Selecting by substitution energy among fluorine-doped crystals

Among 8 fluorine-doped crystals, I wanted to find one with a substitution energy of -2.049 eV, allowing 0.100 eV. Rather than calculating all of them, I computed the substitution energy with PBE+D3(BJ) in VASP for one candidate after another.

I begin with the distance to the site's neighbours of the candidates, known from earlier calculations and given in the table below.

\begin{tabular}{lrrr}
\hline
candidate & crystal structure & defect & mean distance to neighbours (Å) \\
\hline
CdH2O2 & P-3m1 & F-doped, −1.6\% biaxial strain in the (0001) plane, cell of 30 atoms & 1.59 \\
HfO2 & CdI2 type & F-doped, cell of 27 atoms & 2.27 \\
VWO4 & P-6m2 & F-doped, cell of 24 atoms & 2.12 \\
PtRhO4 & P3m1 & F-doped, cell of 24 atoms & 2.22 \\
NbWSe2S2 & P-6m2 & F-doped, cell of 24 atoms & 2.29 \\
Mo2SeS3 & P3m1 & F-doped, cell of 24 atoms & 2.29 \\
HgO & Pnma & F-doped, cell of 32 atoms & 2.29 \\
AlPS4 & P222 & F-doped, cell of 24 atoms & 2.37 \\
\hline
\end{tabular}

For fluorine-doped crystals, previous results indicate that the substitution energy is mostly lower when the distance to the site's neighbours is larger. This tells me which candidate to take next.

For F-doped HfO2, the first candidate, I obtain 1.682 eV. The result is above the target. Moving to a larger distance to the site's neighbours, I took F-doped AlPS4, at 2.37 Å, which gives -2.022 eV. With this, I have found the crystal sought. The search took two runs.